### Matching a wanted formation energy within a set of crystals that contain fluorine

Which of 10 crystals that contain fluorine has a formation energy of -0.714 eV/atom, within 0.090 eV/atom? We calculate the formation energy for one candidate at a time, with rev-vdW-DF2 in Quantum ESPRESSO. The mean nearest-neighbour distance of every candidate is known from earlier calculations. Here they are.

```
candidate,mean nearest-neighbour distance (Å)
Sb2I2F11 (C2),2.02
PTeF (P-6m2),2.66
NbAlF8 (Amm2),1.78
SnPbF4 (P4/nmm),2.30
Ta2I2F11 (C2),2.01
Na4SrTe2F2 (P4/mmm),2.63
SnPbF4 (C222_1),2.25
HgF (zinc blende),2.43
BaSn2PbF8 (C2/m),2.30
SnPbPF (Amm2),2.64
```

Earlier results for crystals that contain fluorine show a pattern. Those with a larger mean nearest-neighbour distance mostly have a higher formation energy. We use this to choose the next candidate.

1. First we calculate PTeF. Its formation energy is -0.086 eV/atom.
2. This lies above the target. So we move to a smaller mean nearest-neighbour distance. HgF has 2.43 Å and gives -0.868 eV/atom.
3. This lies below the target. So we move to a larger mean nearest-neighbour distance. Na4SrTe2F2 has 2.63 Å and gives -1.670 eV/atom.
4. This goes against our guide. The result for Na4SrTe2F2 is further from the target. Clearly the mean nearest-neighbour distance does not decide everything. The search goes on. Since the value is too low, we try SnPbPF, whose mean nearest-neighbour distance is larger at 2.64 Å. The result is -0.664 eV/atom.

It is within the tolerance, so the search ends with this crystal.